We sought the crystal among 14 crystals of space group I4mm whose formation energy is -1.731 eV/atom, within 0.100 eV/atom. The formation energy was calculated for one candidate at a time with PBEsol in VASP. The following table lists the mean atomic mass, which is known for every candidate.

```
candidate    mean atomic mass (u)
HfTi3NbN5                   48.50
HfGeN2O                     59.03
ZrTiNbN3                    45.67
MnCoPt                     102.98
Rb2SnI4BrCl                101.40
Ni4Pd3SiGe4                 72.72
LaMgTiO4                    39.30
BaTiCuO4                    44.68
Ni6SiTe2                    70.60
InCu2AgAu2                 123.95
CdCu2GeO4                   47.02
BaPtSi3                     83.33
In4Bi3Sb                   151.00
LaMgScO4                    38.88
```

For crystals of space group I4mm, earlier results indicate that the formation energy is mostly higher where the mean atomic mass is higher. The choice of candidates follows this trend.

The first calculation, for LaMgScO4, gave -3.071 eV/atom. Since the value was below the target, we chose a crystal with a higher mean atomic mass. The choice was BaPtSi3, at 83.33 u, which gave -0.709 eV/atom. Drawing a straight line through the last two results gives a mean atomic mass of about 64.10 u for the target. We chose HfGeN2O, at 59.03 u, and obtained -1.263 eV/atom. With the result above the target, we turned to BaTiCuO4, whose mean atomic mass of 44.68 u is lower. It yielded -2.042 eV/atom. A linear estimate from the last two results places the target near a mean atomic mass of 50.41 u. The closest remaining candidate is HfTi3NbN5 (48.50 u), which gave -1.799 eV/atom. It is therefore the crystal that was looked for. The search required five runs.